Choice of a crystal among crystals of space group I4_1/amd that contain oxygen by minimum direct gap

A minimum direct gap of 1.88 eV, within 0.20 eV, is the target for a search among 13 crystals of space group I4_1/amd that contain oxygen. The calculations use LDA in CP2K 2026.2, one candidate after another.

The following table lists the mean nearest-neighbour distance for every candidate, taken from earlier calculations.

```
candidate  mean nearest-neighbour distance (Å)
ScPO4                                   1.6336
LaVO4                                   1.8254
BiVO4                                   1.8173
SnO2                                    2.0370
ZrO2                                    2.0495
SiO2                                    1.7468
ScNO4                                   1.4893
YSbO4                                   1.9443
ScSbO4                                  1.9174
YPO4                                    1.6606
TiO2                                    1.9124
YAsO4                                   1.7860
YVO4                                    1.7916
```

Among crystals of space group I4_1/amd that contain oxygen, a larger mean nearest-neighbour distance has mostly gone with a smaller minimum direct gap in earlier results, and the search uses this as a guide.

1. The first candidate is LaVO4, with a minimum direct gap of 2.98 eV.
2. The result is too high. A crystal with a larger mean nearest-neighbour distance follows, YSbO4 at 1.9443 Å, and gives 2.42 eV.
3. To lower the result, a crystal with a larger mean nearest-neighbour distance is taken: SnO2 (2.0370 Å). Its result is 1.93 eV.

Its result meets the target of 1.88 eV within the tolerance, and the search among the crystals ends.